### Matching a wanted band gap within crystals that contain bismuth

The goal is a crystal with a band gap of 2.58 eV. A deviation of up to 0.20 eV is accepted. There are 9 crystals that contain bismuth to choose from. We calculate them one by one with HSE06@PBE in GPAW 26.7.0. The geometries come from an earlier relaxation with PBE.

For all candidates, the mean atomic mass is known in advance. It is given below.

```
candidate           mean atomic mass (u)
Sr2NbBiO6 (Pmm2)                      57
La3BiCl4O4 (I4mm)                     69
NaBiSe2 (Fd-3m)                       97
BiSb3Te5Se (Cm)                      129
NaBiF4 (R-3m)                         51
Cs2TlBiCl6 (Fm-3m)                    89
Al2BiSb (P-4m2)                       96
TaSn2BiO6 (Fm-3m)                     72
Ba2TaBiO6 (R-3)                       76
```

Among crystals that contain bismuth, earlier results link a higher mean atomic mass to a smaller band gap in most cases. This guides the search.

The search begins with Al2BiSb, which gives a band gap of 0.93 eV.

The value falls short of the target. A lower mean atomic mass is called for. Ba2TaBiO6 has 76 u and gives 3.79 eV.

A linear estimate from the last two results points to a mean atomic mass near 84 u. The closest remaining candidate is Cs2TlBiCl6 (89 u). Its result is 2.82 eV.

The search aimed at 2.58 eV. From the results and the guiding rule, the mean atomic mass of the wanted crystal should fall between 89 u and 96 u. No untried candidate lies there. The value for Cs2TlBiCl6, 2.82 eV, came closest. The search therefore ended without a result.